## Search among crystals of three elements for a target effective hole mass

The effective hole mass was to come to 1.66 mₑ, within 0.05 mₑ, for one of 11 crystals of three elements. The candidates were calculated singly with GLLB-SC in GPAW. Relaxation of the structures had been done with r2SCAN, ahead of the calculations listed here. Values of the minimum direct gap from earlier calculations are given below for all candidates.

\begin{tabular}{lr}
\hline
candidate & minimum direct gap (eV) \\
\hline
Cd2SeS (Cm) & 1.765 \\
PbTiO3 (cubic perovskite) & 3.062 \\
Nb2SnO6 (P-3m1) & 2.019 \\
YGaP2 (P-4m2) & 1.334 \\
Ga2HgS4 (Ama2) & 1.706 \\
ZnCd3Se4 (Pm) & 1.499 \\
BaGe6N8 (Imm2) & 4.995 \\
SnSeS (I2\_12\_12\_1) & 3.002 \\
Y3NbO7 (Cmmm) & 5.073 \\
B3P2N (Cmc2\_1) & 1.366 \\
Ga7BP8 (Pm) & 1.753 \\
\hline
\end{tabular}

Earlier results for crystals of three elements showed that those with a larger minimum direct gap mostly had a larger effective hole mass. This guided the choice of candidates.

First, SnSeS was calculated: 0.68 mₑ.

Being too low, the result pointed to a larger minimum direct gap. Y3NbO7 (5.073 eV) was calculated next and gave 1.66 mₑ.

This crystal met the target within the tolerance, so the search ended here.